### Crystals of three elements screened by band gap

The aim was to find which of 14 crystals of three elements had a band gap of 0.88 eV, within 0.20 eV. The band gap was calculated with PBEsol+U in Quantum ESPRESSO 7.5, one candidate at a time. Before these calculations, all structures had been relaxed using PBEsol. For all candidates, the mean atomic mass had been known in advance:

```json
[
  {"candidate": "Zn2SeS", "structure": "P3m1", "mean atomic mass (u)": 60.45},
  {"candidate": "Hg2SeS", "structure": "P3m1", "mean atomic mass (u)": 128.05},
  {"candidate": "TiSiO4", "structure": "I-4", "mean atomic mass (u)": 23.32},
  {"candidate": "CdFe2O4", "structure": "I4_1/amd", "mean atomic mass (u)": 41.16},
  {"candidate": "PbTiO3", "structure": "cubic perovskite", "mean atomic mass (u)": 60.61},
  {"candidate": "Hf3SnO8", "structure": "I-42m", "mean atomic mass (u)": 65.18},
  {"candidate": "Zn5SeS4", "structure": "R3m", "mean atomic mass (u)": 53.41},
  {"candidate": "HfTiO4", "structure": "I4_1md", "mean atomic mass (u)": 48.39},
  {"candidate": "TiC2O6", "structure": "C222", "mean atomic mass (u)": 18.65},
  {"candidate": "Zn4Te3S", "structure": "P-43m", "mean atomic mass (u)": 84.55},
  {"candidate": "In2CdTe4", "structure": "I-4", "mean atomic mass (u)": 121.78},
  {"candidate": "MgSnO3", "structure": "R-3", "mean atomic mass (u)": 38.20},
  {"candidate": "HfTiO4", "structure": "P6_3", "mean atomic mass (u)": 48.39},
  {"candidate": "Zn4TeS3", "structure": "P3m1", "mean atomic mass (u)": 60.66}
]
```

The choice of candidates followed earlier results for crystals of three elements, in which a higher mean atomic mass mostly came with a smaller band gap.

1. The search started with CdFe2O4, for which the result was 1.48 eV.
2. The value lay above the target. Zn5SeS4, with a higher mean atomic mass of 53.41 u, was calculated next and gave 1.69 eV.
3. Zn5SeS4 did not follow the expected trend. Its result lay further from the target, showing that more than the mean atomic mass mattered, and the search continued from there. A result that high called for a higher mean atomic mass. The next candidate, Hf3SnO8, with a mean atomic mass of 65.18 u, gave 3.69 eV.
4. Against the rule of thumb, the result for Hf3SnO8 lay further from the target than before. The mean atomic mass thus did not account for everything, and the search proceeded. A result that high called for a higher mean atomic mass. The next candidate, Hg2SeS, with a mean atomic mass of 128.05 u, gave 0.00 eV.
5. A linear estimate from the last two results placed the target near a mean atomic mass of 113.06 u. The closest remaining candidate was In2CdTe4, at 121.78 u, which gave 0.78 eV.

This was the crystal that had been looked for, and the search ended.